### Matching a target density within a set of crystals of space group P6/mmm

Sequential RPBE calculations in VASP are used to identify, among 15 crystals of space group P6/mmm, a crystal with a density of 17.55 g/cm³ within 0.50 g/cm³.

The following table lists the known mean atomic mass of each candidate.

```
candidate,mean atomic mass (u)
TaN,97
Te,128
Se,79
Au,197
Sr,88
B,11
Cd,112
C,12
Ca,40
Ru,101
YSi2,48
ScSi2,34
ZrB2,38
Ni,59
Mn,55
```

Among crystals of space group P6/mmm, previous calculations indicate that those with a higher mean atomic mass mostly have a higher density, which is used to select the next candidate. The first candidate, ScSi2, gives a density of 3.21 g/cm³. The result is too low. Next is a crystal with a higher mean atomic mass: Au, with 197 u. It gives 17.32 g/cm³. Au meets the target with 17.32 g/cm³ (target 17.55 g/cm³), after two runs.